This entry searches 11 crystals of space group R-3 for one with a band gap of 7.576 eV, within 0.200 eV. Candidates are calculated one by one with HSE06@PBE in GPAW 26.7.0. Geometries were not relaxed here. They were taken from a relaxation with PBE. The mean atomic mass is known for all candidates and is given here.

```
candidate  mean atomic mass (u)
ZnPbCl6                    60.7
CaPtB2O6                   35.3
NaAsF6                     26.5
In2O3                      55.5
NaTaO3                     50.4
ZrMoH2O6                   28.5
ZnSnCl6                    49.6
ZnGeCl6                    43.8
HfSn3O8                    55.2
Ga2O3                      37.5
ZnSiCl6                    38.3
```

For crystals of space group R-3, earlier results indicate that the band gap is mostly smaller where the mean atomic mass is higher. The search uses this to decide which candidate to try. First candidate: ZnGeCl6, with 2.434 eV. The result is below the target. NaAsF6 has a lower mean atomic mass (26.5 u) and is tried next. It gives 7.523 eV. This crystal meets the target. Done.